At which strain along [100] under uniaxial stress does the transverse strain of Si2Ge (C2/m) come to 0.33 %? The tolerance is 0.07 %. To answer this, I ran Tersoff calculations in LAMMPS 22 Jul 2025. Results can be computed for -3, -1.5, +1.5 and +3 %, but not for any other setting.

I started at +1.5 %. This gives −0.35 %. So far the result is too low. Since a crystal that is stretched in one direction usually shrinks across it, the next setting should be −1.5 %. The run with −1.5 % gives 0.37 %. This value is close enough to 0.33 %. No further runs are needed. An interpolation between the runs gives about −1.33 % for exactly 0.33 %.